The search varies the share of Se replaced by Te until the mean nearest-neighbour distance of ZrSeS (single layer) matches 2.633 Å within 0.002 Å, using PET-OMat-S+D3(BJ) in UPET. Only the settings 0, 25, 50 and 75 % are available for this search.

The search begins at 25 %, which yields 2.617 Å. That falls short of the target. To learn which way to go, a second run at 75 % follows and returns 2.653 Å. By a linear estimate from the last two runs, the target lies at about 47 %. At the nearest setting, 50 %, the result is 2.634 Å. This meets the target of 2.633 Å within the tolerance, so no further run follows.